**Finding the biaxial strain in the (001) plane that gives VNiPt (Pmmm) a chosen strain normal to the plane**

At which biaxial strain in the (001) plane does the strain normal to the plane of VNiPt (Pmmm) reach 2.601 % within 0.200 %? Determined by calculations with PBEsol in the unnamed code. Calculations can be run at -3, -1.5, +1.5 and +3 % and at no other settings.

The first run, at +1.5 %, gives -1.037 %. -3 % comes next, because the value is too low and a crystal that is stretched in a plane usually gets thinner across it. It yields 2.712 %. That matches 2.601 % within tolerance, and the search stops here, after two runs.